# Which crystal to pick among crystals that contain tantalum for a target density of states near the Fermi level

The goal here is to find, among 12 crystals that contain tantalum, one with a density of states near the Fermi level of 0.369 states/eV per atom, within 0.020 states/eV per atom. Candidates were calculated one after another with PBEsol in VASP.

The volume per atom of each candidate is known from earlier calculations and listed below.

| candidate | structure | volume per atom (Å³) |
|---|---|---|
| TaCr2WP4 | Amm2 | 13.441 |
| TaGe3 | I4/mmm | 16.793 |
| TaBe2SbAs4 | Pmm2 | 21.696 |
| Ti2TaRuSi4 | Pmmm | 14.196 |
| TiTa2C3 | Immm | 10.639 |
| TaNbRu2 | Heusler | 15.461 |
| ZrTa3C4 | C2/m | 11.341 |
| HfTa2C3 | P-3m1 | 11.333 |
| TaCrN2 | Cm | 10.965 |
| TaAl2Ru | I4/mmm | 15.059 |
| Ta3Mo3N4 | P4mm | 11.417 |
| Ta2Si3Ge3C2 | R3m | 15.953 |

Earlier results for crystals that contain tantalum show that those with a larger volume per atom mostly have a higher density of states near the Fermi level. This guides the choice of the next candidate.

Starting with Ti2TaRuSi4, the calculated density of states near the Fermi level is 0.679 states/eV per atom. Above the target, so the search turns to a smaller volume per atom. For Ta3Mo3N4, with a volume per atom of 11.417 Å³, the result is 0.331 states/eV per atom. Below the target, so the search turns to a larger volume per atom. For TaCr2WP4, with a volume per atom of 13.441 Å³, the result is 0.441 states/eV per atom. The search ends without a crystal to report. Its rule and the results so far say the volume per atom should lie between 11.417 Å³ and 13.441 Å³, yet every candidate left untried falls outside that range. The nearest result was 0.331 states/eV per atom, for Ta3Mo3N4. The target had been 0.369 states/eV per atom, and three runs were made in total.